A screen of crystals of three elements for a chosen density

Which of 9 crystals of three elements has a density of 5.27 g/cm³, within 0.20 g/cm³? We calculate the density with r2SCAN in VASP 6.6.1, one candidate at a time. Each candidate has a known mean atomic mass, as follows:

| candidate | mean atomic mass (u) |
|---|---|
| Sc2Si2O7 (Fd-3m) | 23.5 |
| SnPbTe2 (Pmm2) | 145.3 |
| Re3MoO12 (P4/mmm) | 52.9 |
| Ti5Al3N8 (C2/m) | 27.0 |
| TiAl3N4 (P-43m) | 23.1 |
| Ga5InAs6 (P3m1) | 76.1 |
| Al2AsP (Pmc2_1) | 40.0 |
| NaCaP (P-62m) | 31.3 |
| Mn4Ga5Ni (P4/mmm) | 62.7 |

Earlier results for crystals of three elements show that a higher mean atomic mass mostly goes with a higher density. This guides the choice. First candidate: NaCaP. Result: 2.30 g/cm³. Since the result is too low, we choose a crystal with a higher mean atomic mass. This is Ga5InAs6, at 76.1 u. Its result is 5.33 g/cm³. That matches the target. The search stops here.